Which strain along [11-20] under uniaxial stress gives MoS2 (P6_3/mmc) the wanted volume per atom

I want to know at which strain along [11-20] under uniaxial stress the volume per atom of MoS2 (P6_3/mmc) reaches 16.871 Å³, within 0.020 Å³. I answer this with LDA calculations in SIESTA. The available runs cover -1.5, -0.75, 0, +0.75 and +1.5 % and nothing in between.

I start at 0 % and get 16.938 Å³. With the value too high, I used what is known from physics: stretching a crystal usually gives it more volume. That pointed me to −1.5 %, and the run gave 16.785 Å³. A linear estimate gives about −0.66 %. The nearest available setting is −0.75 %, and there the value is 16.858 Å³. That is within the tolerance, so I ended the search here after three runs.

I list the runs below in the same order as I carried them out.

```
strain (%)	volume per atom (Å³)
0	16.938
-1.5	16.785
-0.75	16.858
```